# Tuning the volume per atom of TaAgRu2 (Heusler) by pressure

At which pressure does the volume per atom of TaAgRu2 (Heusler) reach 14.314 Å³, within 0.050 Å³? Calculations with PBEsol in Quantum ESPRESSO answer this. Runs are possible only at the following settings: 0, 5, 10, 15 and 20 GPa.

The search starts at 10 GPa, with a result of 14.534 Å³.

So far the result is too high, and because pressure lowers the volume per atom, the search moves to 15 GPa: 14.297 Å³.

This meets the target within the tolerance. The search ends after two runs.

Interpolation between the runs puts exactly 14.314 Å³ at about 14.64 GPa.